Using PET-OMAD-S in UPET, I look for the share of Ta replaced by V at which TaB2 (P6/mmm) reaches a longitudinal speed of sound of 7.291 km/s, within 0.200 km/s. The settings I can compute are limited to 0, 33.3, 66.7 and 100 %.

At 66.7 %, the result is 8.367 km/s. The value is above the target. To find the direction, I run a second point at 33.3 %, which gives 7.215 km/s. It matches the target of 7.291 km/s within the tolerance. Search complete. An interpolation between the runs places exactly 7.291 km/s near 35.5 %.